**Uniaxial strain along x as a control parameter for the volume per atom of MoSi2 (I4/mmm)**

It is to be determined at which uniaxial strain along x the volume per atom of MoSi2 (I4/mmm) reaches 13.15 Å³, within 0.05 Å³. This is answered by calculations with r2SCAN in the unnamed code. Runs are possible at the following settings only: -5.61, -2.87, -1.64, 0 and +2.38 %.

The first run is made at -2.87 % and gives 12.97 Å³. The next setting is -1.64 %, since the value so far is too low and stretching a crystal usually gives it more volume. The run with -1.64 % returns 13.14 Å³. At -1.64 %, the calculated value of 13.14 Å³ is sufficiently close to the target, so no further runs are needed.